The search varies the biaxial strain in the (001) plane until the in-plane stress of ScAlGaInO6 (Cm) matches 3.9 GPa within 0.4 GPa, using PBE in VASP 6.6.1. Runs are possible at -1.5, -0.75, +0.75 and +1.5 % only.

At -1.5 %, the first calculation gives -4.5 GPa. The current value is too low. It is known that more stretching needs more tensile stress. This points the search to +0.75 %, and the run there gives 2.1 GPa. The last two runs, joined by a straight line, point to about +1.36 %. The search takes +1.5 %, the nearest available, and obtains 4.1 GPa. This meets the target of 3.9 GPa within the tolerance, so no further run follows.